We look for the biaxial strain in the (100) plane at which the minimum direct gap of MgZnO2 (P4/mmm) reaches 2.89 eV within 0.01 eV, and answer this with revPBE+D3(BJ) calculations in CP2K. Calculations are possible at -2.25, -1.5, -0.75 and 0 % and at no intermediate or further settings.

The first run, at -2.25 %, gives 2.99 eV. A first result above the target at the outermost setting leaves only one direction open. The search therefore turns to -0.75 % and finds 2.93 eV. A straight line through the two latest results crosses the target near +0.25 %. We therefore calculate at 0 %, the nearest setting, and get 2.89 eV. The result meets the target within the tolerance, and the search stops after three runs.